I am searching 10 crystals of two elements for an effective hole mass of 0.8 mₑ, within 0.1 mₑ, calculating one candidate at a time with HSE06+D3 in VASP. Earlier calculations give the following band gaps for the candidates:

| candidate | structure | band gap (eV) |
|---|---|---|
| SnSe2 | P6_3mc | 1.258 |
| TiS3 | P2_1/m | 1.052 |
| HgF | I4/mmm | 2.506 |
| HgBr | I4/mmm | 3.113 |
| MoS2 | R3m | 1.585 |
| SiS2 | CdI2 type | 2.260 |
| HgS | P3_221 | 2.576 |
| HfS2 | CdI2 type | 1.972 |
| H3C5 | P2_1/c | 3.292 |
| HgCl | I4/mmm | 3.695 |

Previous results for crystals of two elements link a larger band gap with a larger effective hole mass in most cases, and I choose the next candidate with that in mind. I started with HgS and got 1.2 mₑ. That is too high, so next is a crystal with a smaller band gap: HfS2, at 1.972 eV. It gives 0.8 mₑ. This is within tolerance, so the search ends here after two runs.